This search aims to find the share of O replaced by S at which Zr2HfTiO8 (C222) attains a mean nearest-neighbour distance of 2.221 Å, to within 0.020 Å, using r2SCAN calculations in VASP 6.6.1. Only the settings 0, 25, 50, 75 and 100 % were available for the calculations, and any answer must be drawn from them.

We begin at 0 %, which yields 2.012 Å. With the first run at a limit of the range and its value too low, the search could move in one direction only. It turned next to 50 %, and the result was 2.103 Å. Since the last change was in the right direction but too small, we go further to 100 % and obtain 2.469 Å. From the last two runs, a linear estimate puts the target at roughly 66 %. At 75 %, the closest setting available, the result is 2.208 Å. The result falls within the tolerance, which ends the search after four runs.

The table below lists every run described above, in the order in which it was made.

```
share replaced (%)	mean nearest-neighbour distance (Å)
0	2.012
50	2.103
100	2.469
75	2.208
```